The density of states near the Fermi level of NbN (WC type) should come to 0.77 states/eV per atom (tolerance 0.03 states/eV per atom). The share of N replaced by C is varied, and each setting is calculated with optB86b-vdW in VASP. The crystal structures were relaxed beforehand with r2SCAN. Runs can be done only at 0, 25, 50, 75 and 100 %.

Starting at 75 %, the calculation gives 0.68 states/eV per atom. The value is below the target. To learn the direction, 50 % is tried next and gives 0.52 states/eV per atom. The last two runs, joined by a straight line, put the target near 89 %. Next is 100 %, the nearest available, with 0.77 states/eV per atom. That is within the tolerance of the target, so the search stops here.